The aim is to find, among 13 crystals that contain selenium, one with a band gap of 4.159 eV, to within 0.200 eV. Candidates are calculated one after another with TASK, using GPAW. These values rest on structures relaxed earlier with r2SCAN. Below, the candidates are listed with their known mean atomic masses.

| candidate | mean atomic mass (u) |
|---|---|
| Mg7Zn2CdSe4S6 (P1) | 46.1 |
| MgSe (rock salt) | 51.6 |
| MgZn3SeS3 (Pm) | 49.4 |
| LiAlSe2 (R3m) | 48.0 |
| Ag2Se (Cmcm) | 98.2 |
| LiGaSe2 (I-42d) | 58.7 |
| ZnSe (P4_2/mnm) | 72.2 |
| Cd2Pb2Te3Se (P3m1) | 137.6 |
| SrSe (rock salt) | 83.3 |
| Ge8Te3Se2S3 (C2/m) | 76.1 |
| TlAgSe2 (I-42d) | 117.5 |
| GeSe (rock salt) | 75.8 |
| ZrSeO (P4/nmm) | 62.1 |

Among crystals that contain selenium, a higher mean atomic mass has mostly gone with a smaller band gap in earlier results. The search uses this to pick candidates.

The first candidate is Ge8Te3Se2S3, with a band gap of 0.348 eV. That is below the target, so the next candidate has a lower mean atomic mass: Mg7Zn2CdSe4S6, at 46.1 u. It gives 4.029 eV. This crystal is the one that was looked for, so the search stops here.